The question is at which share of Ba replaced by Sr the density of BaZrO3 (cubic perovskite) reaches 5.65 g/cm³, within 0.04 g/cm³. Calculations with SevenNet-0+D3(BJ) in SevenNet answer it. Only the settings 0, 25, 50, 75 and 100 % are available for runs.

A first run at 100 % gives 5.17 g/cm³. Step one took the extreme setting. The value came out too low. This leaves settings on a single side. 75 % is chosen next. The result is 5.40 g/cm³.

A linear estimate from the last two runs gives about 48 %. The closest setting available is 50 %. The run there gives 5.63 g/cm³. The target of 5.65 g/cm³ is met within the tolerance. The search stops here.